Our goal is a band gap of 0.82 eV, within 0.03 eV, among 11 crystals of space group Imm2. We compute the band gap of one candidate after another with PBEsol in VASP.

From earlier calculations, each candidate has the following mean nearest-neighbour distance:

| candidate | mean nearest-neighbour distance (Å) |
|---|---|
| LaSc3Se6 | 2.65 |
| Zn2HgSe3 | 2.47 |
| Nb2GeS | 2.52 |
| Cu2SnTe3 | 2.59 |
| HfTiGeO6 | 2.05 |
| HfVN2 | 2.13 |
| FeNiPt | 2.56 |
| Li2GeSe3 | 2.39 |
| Ta2AlRhO8 | 1.93 |
| Ti5NiSi3Ge3 | 2.43 |
| SrZrAl2O6 | 1.96 |

Earlier results for crystals of space group Imm2 show that those with a larger mean nearest-neighbour distance mostly have a smaller band gap. We use this to guide the choice. For Zn2HgSe3, our first candidate, the band gap is 0.30 eV. Since the value lies below the target, we move to a smaller mean nearest-neighbour distance and take Ti5NiSi3Ge3, at 2.43 Å. It yields 0.00 eV. Ti5NiSi3Ge3 goes the wrong way. The rule of thumb fails here, and other factors besides the mean nearest-neighbour distance matter. We need a higher value, so we choose HfVN2, with a smaller mean nearest-neighbour distance of 2.13 Å. Its result is 0.00 eV. That is too low, so we turn to a crystal with a smaller mean nearest-neighbour distance: Ta2AlRhO8, with 1.93 Å. It gives 0.82 eV. This crystal meets the requirement, and we end the search.